Dependence of the density of SiGeO4 (P-42_1m) on biaxial strain in the (100) plane

The question is which biaxial strain in the (100) plane brings the density of SiGeO4 (P-42_1m) to 5.206 g/cm³, within 0.010 g/cm³. It is answered by PET-OMat-S calculations carried out with UPET. Runs are available at -2.4, -1.2, 0, +1.2 and +2.4 % and at no intermediate or further settings.

The run at 0 % is the first and gives 5.142 g/cm³. Because stretching a crystal usually lowers its density, a value that is too low indicates which side to search. The next setting was -1.2 %, and the result was 5.207 g/cm³. This meets the target: at -1.2 %, the value is 5.207 g/cm³. Interpolated between the calculated points, the setting for exactly 5.206 g/cm³ is about -1.18 %.